The task is to find the biaxial strain in the (010) plane at which AlIn6As6P (Cm) has a volume per atom of 27.57 Å³, to within 0.06 Å³. Calculations with r2SCAN, run in VASP, are used for this. The setting can take only the values -1, 0, +1 and +2 %, and each run uses one of these.

The search starts at 0 %. The result there is 27.16 Å³. The value so far is too low. Since stretching a crystal usually gives it more volume, the next setting is +2 %, which gives 27.92 Å³.

From a linear estimate based on the last two runs, the target should be reached at roughly +1.1 %. The nearest available setting is +1 %, so the next run is made there. It gives 27.53 Å³. This agrees with the target of 27.57 Å³ to within the tolerance, which ends the search after three runs.